**Y3AlO6 (Cm): in-plane stress against biaxial strain in the (001) plane**

For Y3AlO6 (Cm), the in-plane stress depends on the biaxial strain in the (001) plane. This search finds the biaxial strain in the (001) plane that gives an in-plane stress of -2.37 GPa, within 0.40 GPa. The calculations are done with PET-OMAD-S in UPET 0.3.1. Runs are possible only at the following settings: -2.4, -1.2, +1.2 and +2.4 %.

At +1.2 %, the first run gives 1.25 GPa.
The current value is too high. It is known that more stretching needs more tensile stress. The search therefore moves to -2.4 %, which gives -5.26 GPa.
The last two results define a straight line. This line meets the target at about -0.8 %. The next run uses the nearest setting, -1.2 %, and gives -2.54 GPa.
The result is close enough to the target. The search finishes after three runs.